Matching a wanted shear modulus within crystals that contain iron

The target is a shear modulus of 79 GPa, within 1 GPa. The candidates are 11 crystals that contain iron. Each is calculated in turn with MEAM in LAMMPS. The volume per atom of every candidate is known from earlier calculations. It is shown below.

| candidate | volume per atom (Å³) |
|---|---|
| MnFe2Co2 (Fmmm) | 11.560 |
| Fe7Co6Ni (P2/m) | 11.643 |
| FeCo3Ni (R3m) | 11.193 |
| MnFe2Co8Ni (Cmm2) | 11.280 |
| MnFe2Co2Ni7 (P2/m) | 11.252 |
| FeNi3 (Cu3Au type) | 11.221 |
| FeCo3 (Fm-3m) | 11.288 |
| MnFeCoNi2 (Pm) | 11.441 |
| Fe7Ni2 (P-31m) | 11.668 |
| MnFe2Ni3 (P4/mmm) | 11.564 |
| MnFe3CoNi3 (P-4m2) | 11.559 |

We limit the rule to crystals that contain iron. For these, earlier results show that a larger volume per atom mostly means a lower shear modulus. The next candidate is chosen accordingly.

The first candidate is MnFe3CoNi3. Its shear modulus comes out as 64 GPa. The value falls short of the target. We pick a smaller volume per atom. FeCo3 has 11.288 Å³ and yields 77 GPa. A linear estimate asks for a volume per atom of about 11.246 Å³. Of the remaining crystals, MnFe2Co2Ni7 is nearest, with 11.252 Å³. This gives 84 GPa. A straight line through the last two results puts the target at a volume per atom of about 11.278 Å³. Among those left, MnFe2Co8Ni comes nearest, at 11.280 Å³. It gives 79 GPa. This matches the target of 79 GPa. The crystal sought is found after four runs.